We look for the biaxial strain in the (001) plane that brings the volume per atom of ScVSi2 (Pmn2_1) to 15.47 Å³ (tolerance 0.04 Å³), calculating with PBE in Quantum ESPRESSO. Only a fixed set of settings can be run here: -2, -1, 0, +1 and +2 %.

The search begins at -1 %, with a result of 15.23 Å³.

We are too low at the moment. Since stretching a crystal usually gives it more volume, 0 % is the sensible next step. It comes out at 15.45 Å³.

Good enough. The search is finished.